Target: an electron affinity of 3.906 eV for GaAlN2 (P3m1), tolerance 0.020 eV. Variable: thickness of a film with (11-20) faces. Calculations: PBE in Quantum ESPRESSO 7.5. Only the settings 4.8, 6.3, 7.9 and 9.5 Å can be run.

A first calculation at 6.3 Å returns 3.659 eV. The value is too low, and the direction of change is not yet known. A second run at 4.8 Å gives 3.898 eV. This satisfies the tolerance, so no further runs are needed. Total: two runs.